For B2SbAs (R3m), I searched for the strain along [0001] under uniaxial stress that gives a longitudinal speed of sound of 6.665 km/s within 0.005 km/s, using calculations with PBEsol in Quantum ESPRESSO 7.5. The settings available to me were -0.75, 0, +0.75 and +1.5 %, and no others.

For a starting point I chose 0 %. This gave 6.632 km/s. The value was below the target, but with only one run I did not know in which direction to change the setting. I therefore tried +1.5 % next and got 6.566 km/s. A linear estimate from the last two runs put the target at about −0.75 %. I could not use that value exactly, so I ran −0.75 % instead and obtained 6.664 km/s. That is close enough to the target of 6.665 km/s, and the search ended after three runs.